### A search among crystals of three elements for a given transverse speed of sound: progress report

Using vdW-DF-cx in SIESTA, we calculate the transverse speed of sound of 11 crystals of three elements one at a time until we find one at 1.9 km/s, within 0.1 km/s. For each candidate, the volume per atom is known from previous calculations, as listed below.

| candidate | structure | volume per atom (Å³) |
|---|---|---|
| InB3N4 | P-43m | 8.12 |
| LiNbCl6 | R-3 | 22.72 |
| OsSnSe | Pmn2_1 | 20.10 |
| CaMgGe | half-Heusler | 25.73 |
| K5ICl4 | R-3m | 33.67 |
| Li2SnPb | P4/mmm | 21.42 |
| RbCdSb | P4/nmm | 33.69 |
| In2CdSe4 | I-4 | 28.32 |
| LuTlCu2 | Heusler | 17.27 |
| CsSnI3 | cubic perovskite | 48.10 |
| NaLi2P | Heusler | 15.68 |

Within crystals of three elements, earlier results link a larger volume per atom to a lower transverse speed of sound in most cases. This relation shapes the choice of candidates.

The search begins with RbCdSb, with a transverse speed of sound of 1.6 km/s. That is too low, so the next candidate should have a smaller volume per atom. We chose K5ICl4, whose volume per atom is 33.67 Å³, and it gives 2.0 km/s. The result lies close enough to 1.9 km/s, which makes this crystal the one we wanted. The search ended after two runs.